This section finds the pressure at which Li5BrCl4 (Immm) has a band gap of 5.820 eV, within 0.001 eV. The runs use PBEsol in Quantum ESPRESSO 7.5. The available runs are limited to 0, 2.5, 5, 7.5 and 10 GPa.

A first run is made at 10 GPa. The result is 5.823 eV.

Too high a result at the end of the range leaves only one direction open. The first run gave such a result. The next run therefore uses 7.5 GPa. It yields 5.822 eV.

By a linear estimate from the last two runs, the target lies at about 2.5 GPa. The next run is at 2.5 GPa, the closest setting. It gives 5.812 eV.

Since the target lies between the values at 2.5 GPa and 7.5 GPa, the next run is at 5 GPa. This gives 5.819 eV.

This lies close enough to the target of 5.820 eV. The search stops after four runs.